We sought the pressure at which the volume per atom of Zr3HfSe8 (P-43m) reaches 24.127 Å³, within 0.030 Å³. The volume per atom was calculated with MACE-MPA-0 in MACE. Only 0, 0.5, 1 and 2 GPa are available as settings for the runs.

The first run, at 0 GPa, gives 24.299 Å³.
It is known that pressure lowers the volume per atom. The result so far was too high, so the next setting was 0.5 GPa. This gave 24.144 Å³.
The target was 24.127 Å³, and this result is within the tolerance. The search ended after two runs.